Target mean nearest-neighbour distance for GeSe2 (I-42d): search over share of Ge replaced by Sn

The search looks for the share of Ge replaced by Sn that brings the mean nearest-neighbour distance of GeSe2 (I-42d) to 2.442 Å within 0.006 Å, using WC calculations in SIESTA 5.4.2. The available settings are 0, 25, 50, 75 and 100 %. Runs at other settings are not possible.

Starting at 100 %, the result is 2.586 Å. The first run was made at an end of the range, and its value exceeds the target. This leaves settings on one side only, and 75 %, run next, gives 2.512 Å. A straight line through the last two runs reaches the target at about 51 %. The nearest available setting, 50 %, gives 2.441 Å. That is close enough to 2.442 Å, and no further runs are made.